Out of 9 crystals that contain manganese, the goal is one with a maximum atomic spin moment of 4.1 μB, within 0.1 μB. Candidates are calculated one after another with PW91 in SIESTA. The crystal structures were relaxed beforehand with PBE, not with the method used for these values. The density of states near the Fermi level of every candidate is available from previous calculations, listed below.

```
candidate,structure,DOS within 0.2 eV of the Fermi level (states/eV per atom)
Mn6CoIrN2,Fm-3m,1.2
ScMn5Sn2C2,I4/mmm,0.8
Mn6FeIrN2,Fm-3m,1.2
MnFeAs2O6,R3m,0.2
MnNiGeSn,F-43m,0.8
MnNi2Sb,Heusler,0.6
TaMn,Cmmm,1.0
MnPd2Sb,Heusler,0.4
MnAlNiSn,F-43m,0.6
```

For crystals that contain manganese, previous results suggest that the density of states near the Fermi level and the maximum atomic spin moment tend to move in opposite directions. So a candidate with a higher density of states near the Fermi level is likely to have a smaller maximum atomic spin moment.

Starting with Mn6FeIrN2, the result is 2.9 μB. To bring the value up, the next candidate needs a lower density of states near the Fermi level. That is MnNiGeSn, with 0.8 states/eV per atom, which gives 4.0 μB. With 4.0 μB, MnNiGeSn is close enough to 4.1 μB. The search needed two runs.